For NiPtSi2 (Pmn2_1), the task is to locate the biaxial strain in the (010) plane that gives a density of 9.663 g/cm³, with a tolerance of 0.010 g/cm³. The runs are done with PET-OMAD-S in UPET. It is worth keeping in mind that the runs are limited to a fixed set of settings, namely -3.6, -2.4, -1.2 and 0 %.

We start at 0 % and obtain 9.575 g/cm³. Our current result is too low. We know from physics that stretching a crystal usually lowers its density. This points to -1.2 % as the next setting, and the calculation gives 9.666 g/cm³. This is within the tolerance of the target, so the search ends here. Between the runs, an interpolation places the exact value of 9.663 g/cm³ at about -1.16 %.